Screening crystals of space group P-43m for a specified band gap

The question is which of 8 crystals of space group P-43m reaches a band gap of 0.877 eV to within 0.100 eV. Candidates are calculated one after another with G0W0@PBE in VASP. Before these calculations, all structures were relaxed with PBEsol. The candidates with their known mean atomic mass are as follows.

| candidate | mean atomic mass (u) |
|---|---|
| Li3GaPbTe4 | 89.8 |
| Al4As3P | 45.5 |
| Al4Sb3As | 68.5 |
| La3BePS4 | 65.0 |
| Li3NbS4 | 30.2 |
| Mg3HgSe4 | 73.7 |
| Na3CaYSe4 | 57.1 |
| NbCu3Se4 | 74.9 |

Within crystals of space group P-43m, the mean atomic mass and the band gap have so far tended to move in opposite directions, those with a higher mean atomic mass mostly having a smaller band gap. This informs the selection.

Na3CaYSe4 is calculated first, giving a band gap of 3.939 eV.

Too high. Moving to a higher mean atomic mass, the search takes Li3GaPbTe4, whose mean atomic mass is 89.8 u, and obtains 0.933 eV.

This crystal meets the target of 0.877 eV, which concludes the search after two runs.